**Finding the biaxial strain in the (001) plane that gives Ti2BrN2Cl (Pmm2) a desired density**

The aim here is to find the biaxial strain in the (001) plane at which Ti2BrN2Cl (Pmm2) has a density of 3.783 g/cm³ to within 0.007 g/cm³. We address this with MACE-MPA-0+D3(BJ) in MACE. Runs are available at -1.5, -0.75, 0, +0.75 and +1.5 % and at no other settings.

The first run, at +1.5 %, gives 3.753 g/cm³.
The value so far is too low. Since stretching a crystal usually lowers its density, the next run moved to 0 %, which gave 3.816 g/cm³.
From a straight line through the last pair of results, the target should be reached near +0.79 %. The nearest setting available to us is +0.75 %, and it yields 3.784 g/cm³.
The result falls within the tolerance, so this setting is the one we keep.

The following table brings together each of these runs in the order they were made.

| strain (%) | density (g/cm³) |
|---|---|
| 1.5 | 3.753 |
| 0 | 3.816 |
| 0.75 | 3.784 |